Finding a target minimum optical phonon frequency among crystals of space group R3m

This section describes a search among 12 crystals of space group R3m for a minimum optical phonon frequency of 64 cm⁻¹, allowing 3 cm⁻¹. Candidates are calculated one at a time with PET-OMat-S in UPET 0.3.1. Earlier calculations provide the bulk modulus of every candidate. These values are collected in the following table.

| candidate | bulk modulus (GPa) |
|---|---|
| GeSnTeSe | 29.28 |
| TiCoPt3Si10 | 131.12 |
| Si7Ge2C | 86.53 |
| Al7As3P4 | 74.89 |
| Al3Fe3S4O4 | 108.71 |
| ZnCdO2 | 102.43 |
| Nb4MoCN4 | 235.31 |
| Ga2CS | 80.77 |
| ScAlIn2N4 | 185.79 |
| GaInBiP | 43.89 |
| Cd7Te5Se2 | 36.58 |
| CuPtSeO | 118.26 |

We know from earlier results that, within crystals of space group R3m, a higher bulk modulus usually comes with a higher minimum optical phonon frequency, and we let this guide the choice.

Starting with GaInBiP, we obtain a minimum optical phonon frequency of 39 cm⁻¹. This is too low, so the next candidate should have a higher bulk modulus. We take Si7Ge2C, with a bulk modulus of 86.53 GPa, and obtain 66 cm⁻¹. Since the result falls within the tolerance, the search ends with this crystal.